At what share of Ta replaced by Nb does the density of SrTaO3 (cubic perovskite) reach 7.55 g/cm³, within 0.20 g/cm³? Calculations with r2SCAN in VASP answer this. The choice of setting is limited to 0, 33.3, 66.7 and 100 %.

Start at 33.3 %. This gives 7.23 g/cm³. The result lies below the target. Which way to move is not yet clear, so a second run follows at 0 %. It gives 7.99 g/cm³. Result of the search: no setting fits. 7.55 g/cm³ sits between the values for the neighbours 0 % and 33.3 %, and both are too far off. The nearer is 33.3 %, at 7.23 g/cm³. Joining the two results by a straight line gives about 19 %.